Using VASP with PBEsol, we calculate the electron affinity of 11 films that contain sulfur one by one until one comes to 2.9 eV, within 0.1 eV.

Earlier calculations already provide the mean nearest-neighbour distance for every candidate, listed here.

| candidate | crystal structure | film | mean nearest-neighbour distance (Å) |
|---|---|---|---|
| MgZn3S4(100) | Pmn2_1 | 9.6 Å | 2.296 |
| HgPbS2(11-20) | R3m | 6.1 Å | 2.511 |
| CuSbS2(100) | Pnma | 15.0 Å | 2.329 |
| Cd5Te2SeS2(11-20) | R3m | 8.7 Å | 2.564 |
| KGdS2(11-20) | R-3m | 4.0 Å | 2.720 |
| NaLaS2(110) | I4_1/amd | 8.1 Å | 2.739 |
| Pt3S2O(101) | – | 9 Å, O at the surface | 2.155 |
| BiSI(010) | Pnma | 6.2 Å | 2.710 |
| ZnCd2SeS2(100) | I-4m2 | 8.1 Å | 2.411 |
| Ga4CdSb4S(11-20) | R3m | 8.6 Å | 2.553 |
| ZnCdHgS3(11-20) | P3m1 | 6.0 Å | 2.379 |

In earlier results for films that contain sulfur, the mean nearest-neighbour distance and the electron affinity mostly moved in opposite directions, with a larger mean nearest-neighbour distance matching a smaller electron affinity. This informs which candidate comes next.

We begin with Pt3S2O(101), which gives 5.0 eV. This is too high, so the next candidate has a larger mean nearest-neighbour distance: BiSI(010), with 2.710 Å. It gives 4.1 eV. To bring the value down, the next candidate has a larger mean nearest-neighbour distance. This is NaLaS2(110) at 2.739 Å, giving 2.3 eV. To raise the value, the next candidate has a smaller mean nearest-neighbour distance. This is KGdS2(11-20) at 2.720 Å, giving 2.9 eV. This crystal falls within the tolerance and is therefore the match. The search took four runs.